There are 13 crystals of four elements to choose from. We want a band gap of 1.2 eV, with a tolerance of 0.2 eV. VASP computes one candidate at a time with HSE06. A separate relaxation with LDA gave the crystal structures. The following table shows the mean atomic mass for each candidate. These values are known in advance.

| candidate | mean atomic mass (u) |
|---|---|
| Mg2Zn3CdSe6 (P31m) | 69.25 |
| Ba2Si2SnO8 (P4bm) | 44.43 |
| HfTiPb2O6 (I4/m) | 73.68 |
| Ba2ZrTiO6 (P4/mmm) | 50.97 |
| Sr2ZrSnO6 (Fm-3m) | 48.12 |
| Zn2Cd2Te3Se (R3m) | 102.17 |
| Cs2Pb2Br3Cl3 (Cm) | 102.63 |
| LaYAl2O6 (R32) | 37.78 |
| GaBSbAs (R3m) | 69.30 |
| Cd3HgTe3S (Imm2) | 119.08 |
| BaCaHf2O6 (P4/mmm) | 63.04 |
| Sn2Pb2SeS3 (Fmm2) | 103.37 |
| LiLaTi2O6 (Pmm2) | 33.76 |

We limit the rule to crystals of four elements. For these, earlier results show that a higher mean atomic mass mostly means a smaller band gap. The next candidate is chosen accordingly. First candidate: LiLaTi2O6, with a band gap of 3.6 eV. The result lies above the target. So we move to a higher mean atomic mass. BaCaHf2O6, with 63.04 u, gives 5.2 eV. BaCaHf2O6 did not behave as expected. Its value moved away from the target. The mean atomic mass alone does not decide the result. We continue. Since the value lies above the target, I choose a crystal with a higher mean atomic mass. This is Cd3HgTe3S (119.08 u), which gives 1.1 eV. This crystal meets the target of 1.2 eV. The search stops here.